Runs with LDA in the unnamed plane-wave code are used to find the share of Sn replaced by Ge at which BaSn3 (P6_3/mmc) reaches a volume per atom of 26.074 Å³. A deviation of up to 0.200 Å³ is accepted. Runs are possible only at 0, 16.7, 66.7 and 83.3 %.

We start at 16.7 %. The result is 28.570 Å³. This lies above the target. A second run at 66.7 % should show which way to go. It yields 25.983 Å³. The tolerance is met, so the search ends. It took two runs in total.